Search among crystals that contain scandium for a given effective electron mass

The aim is to find which of 14 crystals that contain scandium has an effective electron mass of 1.25 mₑ, within 0.08 mₑ. The effective electron mass is calculated for one candidate at a time with PBEsol in CP2K. Geometries come from a prior relaxation with r2SCAN. Earlier calculations provide the band gap of all candidates. They are collected in the table below.

| candidate | structure | band gap (eV) |
|---|---|---|
| Ca2ScNbO6 | P4/mmm | 1.35 |
| ScInB2S6 | R-3 | 1.16 |
| Sc2ZnSnN4 | Pm | 0.86 |
| MgSc2O4 | I4/mmm | 2.43 |
| LuScAl2Se6 | P2_1/c | 0.46 |
| Ca2ScSbO6 | P4/mmm | 1.39 |
| Sc2AlBiO6 | R3 | 2.66 |
| Sc2AlGaO6 | R3 | 4.29 |
| KScSn2O6 | Amm2 | 1.12 |
| Y3Sc3Ta2O14 | C2 | 3.52 |
| LaScO3 | C2/m | 2.90 |
| YScTaNbO8 | P2 | 3.64 |
| Sc2O3 | P-3m1 | 3.38 |
| Sc2O3 | Pbcn | 3.53 |

To steer the search, the trend from earlier results for crystals that contain scandium is used. Where the band gap is larger, the effective electron mass is mostly larger as well. Starting with Sc2AlGaO6, the result is 2.23 mₑ. Above target. Next is MgSc2O4, chosen for its smaller band gap (2.43 eV), with the result 0.79 mₑ. On a linear estimate, the target corresponds to a band gap of about 3.02 eV. Among the candidates not yet tried, LaScO3 is closest with 2.90 eV. Its result is 1.00 mₑ. Fitting a straight line to the last two points gives a target band gap near 3.46 eV. Y3Sc3Ta2O14, with 3.52 eV, is the nearest candidate left and gives 1.24 mₑ. This crystal is the one that was looked for, and the search ends here.